## Search among crystals of space group Cm for a crystal with a prescribed minimum direct gap

Calculations with VASP 6.6.1 at the PBEsol level were carried out candidate by candidate to find which of 9 crystals of space group Cm has a minimum direct gap of 2.9 eV within 0.1 eV. Earlier calculations provide the formation energy for every candidate, as summarized below.

| candidate | formation energy (eV/atom) |
|---|---|
| Zn5Cd5Te8S2 | -0.398 |
| Nb2SnPb3O9 | -1.936 |
| Cd5HgTe5S | -0.356 |
| Mg5ZnO6 | -2.539 |
| AlIn2BN4 | -0.345 |
| ZnPb4SeS4 | -0.517 |
| Cd5SnSeS5 | -0.532 |
| CaMg2CdSe4 | -1.156 |
| Al4As3P | -0.460 |

For crystals of space group Cm, earlier results indicate that the minimum direct gap is mostly smaller where the formation energy is higher. We use this to guide the choice.

The search starts with ZnPb4SeS4, which yields a minimum direct gap of 1.1 eV.

With the result below the target, we turned to Mg5ZnO6, whose formation energy of -2.539 eV/atom is lower, and found 2.9 eV.

This crystal is therefore the one that was looked for, and the search ends after two runs.